Here, PBE calculations in CP2K 2026.2 locate the biaxial strain in the (001) plane that gives Zr2NbO6 (Immm) a mean nearest-neighbour distance of 2.1761 Å to within 0.0020 Å. Runs are possible at -2.4, -1.6, -0.8 and 0 % only.

The initial setting is 0 %, and the result is 2.1864 Å.

The value so far is too high. Since stretching a crystal usually moves its atoms apart, the search moves to -1.6 %, which gives 2.1700 Å.

A linear estimate from the last two runs puts the target near -1.00 %. The run at -0.8 %, the closest setting available, gives 2.1797 Å.

Between the neighbouring settings -1.6 % and -0.8 % the result passes 2.1761 Å, yet neither setting reaches the tolerance. The search reports -0.8 % as the closest, with 2.1797 Å, and estimates from a straight line that the target lies at about -1.10 %.